# A target formation energy among crystals that contain lead

The task is to pick from 9 crystals that contain lead the one whose formation energy is -0.498 eV/atom, to within 0.060 eV/atom. Each candidate in turn is calculated with AM05, using VASP.

Each candidate's volume per atom, taken from earlier calculations:

| candidate | volume per atom (Å³) |
|---|---|
| CdPbAs2 (I-42d) | 29.87 |
| Ir3Pb (Cu3Au type) | 15.86 |
| Nb6GaPb (Pm-3) | 17.87 |
| GeSnPbC (P3m1) | 22.32 |
| Ge2PbC (P-6m2) | 20.75 |
| BaPbP (P-6m2) | 31.44 |
| CsPbI3 (cubic perovskite) | 50.72 |
| BaPbPBr (Pmm2) | 44.40 |
| SiPb (I-4m2) | 23.46 |

A guide for crystals that contain lead: when the volume per atom is larger, the formation energy is mostly lower. Earlier results show this.

First comes CsPbI3, with a result of -1.068 eV/atom.

Since the value is too low, the next candidate has a smaller volume per atom. That is BaPbPBr, with 44.40 Å³. Its result is -0.777 eV/atom.

The value is too low. Next comes BaPbP, whose volume per atom is smaller, at 31.44 Å³. It gives -0.507 eV/atom.

This is the crystal we looked for.